This part of the data set asks which of 12 crystals of space group Cc has a band gap of 1.468 eV, within 0.070 eV. The band gap is calculated for one candidate at a time with PBE in GPAW 26.7.0.

Listed below is the mean nearest-neighbour distance for each candidate, known from calculations carried out earlier.

```
candidate  mean nearest-neighbour distance (Å)
SiC3                                    1.6570
ZnSnAsP                                 2.4600
GeSeS                                   2.3058
AlAgSeS                                 2.3864
SiO2                                    1.6320
Ge2CSO                                  1.9295
AlGa2As3                                2.4874
SiGe                                    2.4066
NaHgAsS3                                2.4112
SiC2N4                                  1.4501
GaCuSeS                                 2.3520
Ga3AsP2                                 2.4148
```

Among crystals of space group Cc, earlier results suggest that the band gap mostly falls as the mean nearest-neighbour distance rises. The search uses this to choose the next candidate.

First, GaCuSeS is calculated. Its band gap is 0.303 eV. To bring the result up, the search picks a crystal with a smaller mean nearest-neighbour distance: Ge2CSO (1.9295 Å). It gives 1.476 eV. The search stops here, since this crystal is the one that was looked for.